Using VASP with PBEsol, we screen 13 films that contain potassium one by one for an ionisation energy of 6.020 eV within 0.200 eV.

The band gap of each candidate is known from earlier calculations, as listed below.

```
candidate       crystal structure                     film  band gap (eV)
K2PtC2(11-20)                   –   10 Å, K at the surface           0.59
K3SbS4(001)                 I-43m                   11.5 Å           2.17
K2SiF6(110)                 Fm-3m                    5.7 Å           6.93
KMgBi(100)                 P4/nmm                    9.7 Å           0.50
CsKPtC2(11-20)                  –  10 Å, Cs at the surface           0.87
CsKSiF6(110)                F-43m                    9.1 Å           6.62
KHgSe(001)                   C2/m                   21.7 Å           0.76
KSbO3(11-20)                  R-3                    8.1 Å           2.23
KF(001)                 rock salt                    5.3 Å           5.21
KSbS2(001)                   C2/c                   14.6 Å           1.19
KScO2(11-20)                 R-3m                    4.8 Å           2.25
KTlCl2(10-10)               P-3m1                    3.7 Å           3.37
KNaF2(11-20)                 R-3m                    7.0 Å           4.89
```

Among films that contain potassium, a larger band gap has mostly gone with a higher ionisation energy in earlier results, and this guides the search.

The first candidate, KMgBi(100), gives 3.460 eV. The value is too low. KTlCl2(10-10), with a larger band gap (3.37 eV), gives 5.777 eV. The result falls short of the target. Next is KF(001), with a larger band gap of 5.21 eV, which yields 5.993 eV. The target is reached by KF(001), at 5.993 eV.